Using Quantum ESPRESSO with PBEsol, we go through 12 films that contain yttrium, one at a time, to find a density of states near the Fermi level of 1.03 states/eV per atom within 0.06 states/eV per atom.

For each candidate, the mean nearest-neighbour distance is known from earlier calculations and appears below.

```
candidate      crystal structure                     film  mean nearest-neighbour distance (Å)
YNi(010)                    Pnma                    8.2 Å                                 2.54
YRu2Si2(100)              I4/mmm                    8.3 Å                                 2.49
YSc2(11-20)                 R-3m                    6.7 Å                                 3.13
YSc2N3(10-10)              P-3m1                   11.3 Å                                 2.13
Y2C(11-20)                  R-3m                    7.1 Å                                 2.28
YSc(11-20)               WC type                    6.9 Å                                 3.22
YNi2B2C(100)              I4/mmm                    7.0 Å                                 1.82
YAl3Ni(010)                 Pnma                    8.0 Å                                 2.50
YPt(010)                    Pnma                    6.7 Å                                 2.82
LaY(0001)                      –  11 Å, La at the surface                                 3.50
YSc5N6(010)                 Cmmm                   20.4 Å                                 2.21
LaYS2(001)                     –  11 Å, La at the surface                                 2.74
```

We let earlier results for films that contain yttrium guide the choice. In those, the ones with a larger mean nearest-neighbour distance mostly have a higher density of states near the Fermi level. The search begins with YSc2N3(10-10), which gives 0.30 states/eV per atom. With the result below the target, the next choice is LaYS2(001), which has a larger mean nearest-neighbour distance of 2.74 Å. Its result is 0.47 states/eV per atom. The value falls short, so we look for a larger mean nearest-neighbour distance. YSc2(11-20) has 3.13 Å and gives 2.04 states/eV per atom. Drawing a straight line through the two latest results suggests a mean nearest-neighbour distance of about 2.88 Å. The closest remaining candidate is YPt(010) (2.82 Å), which gives 0.56 states/eV per atom. This search ends without a hit. The guiding rule, together with the four runs made, suggests a mean nearest-neighbour distance somewhere from 2.82 Å to 3.13 Å, yet every candidate left to try sits outside that range. The nearest value came from YPt(010), at 0.56 states/eV per atom.